Locating the pressure that yields a desired mean nearest-neighbour distance for SrAl2Si2 (P-3m1)

This section locates the pressure at which the calculated mean nearest-neighbour distance of SrAl2Si2 (P-3m1) equals 2.6504 Å, within 0.0020 Å. All runs use PW91 in GPAW. Runs can be carried out only at 0, 1, 2 and 3 GPa, with no intermediate settings.

Starting from 0 GPa, the calculation gives 2.6649 Å. 2 GPa is chosen next because the value is too high and pressure usually brings the atoms closer together. This run gives 2.6393 Å. Drawing a straight line through the last two results points to about 1.1 GPa. The run at 1 GPa, closest to this, gives 2.6515 Å. The search is complete after three runs, since this value matches the target within the tolerance.

All runs described above are listed below in the order performed.

| pressure (GPa) | mean nearest-neighbour distance (Å) |
|---|---|
| 0 | 2.6649 |
| 2 | 2.6393 |
| 1 | 2.6515 |